At what pressure does the band gap of Rb2Se (antifluorite) reach 1.84 eV, within 0.01 eV? This is determined by calculations with PBEsol in GPAW 26.7.0. The runs are restricted to the settings 0, 0.5, 1 and 2 GPa. Intermediate values cannot be computed.

At 1 GPa, the first calculation yields 1.91 eV. The result exceeds the target. To find which way to go, a further run is made at 2 GPa, which gives 1.99 eV.

By a linear estimate from the last two runs, the target lies near 0.13 GPa. The closest available setting, 0 GPa, gives 1.82 eV. Since the results at 0 GPa and 1 GPa bracket the target, 0.5 GPa is taken next. The result is 1.87 eV. Result: no setting found. The target (1.84 eV) lies between the values from 0 GPa and 0.5 GPa, two neighbouring settings, and both miss the tolerance. The closest value is 1.82 eV, from 0 GPa. A linear estimate between them gives about 0.20 GPa.